I am searching 13 films that contain tellurium for an electron affinity of 3.50 eV, within 0.03 eV, calculating one candidate at a time with PBE in CP2K. All geometries come from an earlier relaxation with PBEsol.

Here is the band gap of each candidate, as known from earlier work:

| candidate | crystal structure | film | band gap (eV) |
|---|---|---|---|
| Pb2TeSe(110) | Pmc2_1 | 15.9 Å | 0.35 |
| MnCdTeSe(11-20) | R3m | 6.5 Å | 0.32 |
| ScAlTeC(11-20) | R3m | 3.8 Å | 1.43 |
| GeSn2Te2S(11-20) | P3m1 | 8.4 Å | 0.64 |
| GaAuTe2(11-20) | R3m | 8.9 Å | 0.51 |
| Pb6TeSe2S3(100) | C2/m | 12.8 Å | 0.91 |
| Cd2SnTeSe2(11-20) | P3m1 | 4.2 Å | 2.01 |
| Cd2Hg3Te3Se2(100) | Imm2 | 4.5 Å | 1.61 |
| Sc2TeSe2(100) | I-4m2 | 8.2 Å | 0.30 |
| Zn2CdTe3(100) | I-4m2 | 11.0 Å | 1.55 |
| Ge5Te3S2(010) | Cm | 6.0 Å | 0.57 |
| GeSnTe2(010) | Cm | 4.3 Å | 0.53 |
| LiScTe4(001) | P2_1/c | 7.0 Å | 0.59 |

Earlier results for films that contain tellurium show that those with a larger band gap mostly have a smaller electron affinity. I use this to choose the next candidate.

Starting with Zn2CdTe3(100), I get an electron affinity of 3.54 eV.

The result is above the target, so I picked Cd2Hg3Te3Se2(100), with a larger band gap of 1.61 eV. Result: 3.48 eV.

Good enough: this crystal meets the target, and it took two runs.